At what strain along [0001] under uniaxial stress does the mean nearest-neighbour distance of HfTiNbN3 (P-3m1) come to 2.1957 Å, within 0.0006 Å? Calculations with PET-OMat-S in UPET 0.3.1 answer this. The available settings are limited to -3, -1.5, 0, +1.5 and +3 %.

Starting at 0 %, the result is 2.1891 Å. Our current value is too low, and stretching a crystal usually moves its atoms apart. The search therefore moves to +1.5 %, which gives 2.1922 Å. A linear estimate from the last two runs points to about +3.2 %. The nearest setting we can use is +3 %, and it gives 2.1957 Å. This lies within the tolerance around the target of 2.1957 Å, and the search stops after three runs.